Minimum direct gap of ZrSnO4 (C2) as a function of biaxial strain in the (001) plane

At which biaxial strain in the (001) plane does ZrSnO4 (C2) reach a minimum direct gap of 3.262 eV, within 0.004 eV? This is determined by calculations with r2SCAN in VASP 6.6.1. The permitted settings are 0, +0.5, +1 and +1.5 %. No other values can be requested.

Starting value: 3.288 eV at +0.5 %. Too high. To find the direction, the next run is made at +1.5 %, giving 3.229 eV. From the last two points, a straight line predicts the target at about +0.94 %. Running at +1 %, the nearest available value, gives 3.261 eV. This value meets the target within the tolerance, and the search is finished after three runs.